# A search of crystals of space group R-3 for a given mean nearest-neighbour distance

We seek, among 12 crystals of space group R-3, a crystal whose mean nearest-neighbour distance is 2.76 Å to within 0.05 Å. Each candidate is calculated in turn using PET-OMat-S in UPET. Known values of the mean atomic mass for the candidates are as follows.

\begin{tabular}{lr}
\hline
candidate & mean atomic mass (u) \\
\hline
Li8VO6 & 13.5 \\
La2HfPbO6 & 76.0 \\
VCr3Te6 & 97.3 \\
AlRuBi2O6 & 64.2 \\
Li8PtO6 & 23.1 \\
La3Ni2 & 106.8 \\
ScGaB2O6 & 23.2 \\
Li2IrMoO6 & 39.8 \\
FeCo3Se8 & 72.0 \\
Sr6Li2SbAsO12 & 42.2 \\
ZnFeC2O6 & 24.1 \\
V2Te3 & 96.9 \\
\hline
\end{tabular}

The choice is guided by a trend seen in earlier results for crystals of space group R-3: a higher mean atomic mass mostly comes with a larger mean nearest-neighbour distance.

For FeCo3Se8, the first candidate, the calculation gives 2.40 Å. The result falls short of the target. We therefore choose VCr3Te6, whose mean atomic mass is higher (97.3 u), and obtain 2.72 Å. The condition is satisfied, and the search is complete after two runs.